Strain along [0001] under uniaxial stress required for a chosen mean nearest-neighbour distance in Hg (P6/mmm)

The aim is to find the strain along [0001] under uniaxial stress at which Hg (P6/mmm) has a mean nearest-neighbour distance of 3.210 Å to within 0.001 Å, using PBE+D3 in CP2K. Calculations can only be run at the following settings: -1.6, -0.8, 0, +0.8 and +1.6 %.

Starting at -0.8 %, we obtain 3.165 Å. The value so far is too low. Since stretching a crystal usually moves its atoms apart, the next run uses 0 %, which gives 3.190 Å. From the last two runs, a linear estimate gives roughly +0.64 %. The run at +0.8 %, the closest available, yields 3.208 Å. The change was in the right direction but too small, so the next run is at +1.6 %, giving 3.214 Å. 3.210 Å falls between the results for +0.8 % and +1.6 %, two adjacent settings, but neither result is within the tolerance, so no setting qualifies. The best is +0.8 %, with 3.208 Å. A straight line between them meets the target at roughly +1.07 %.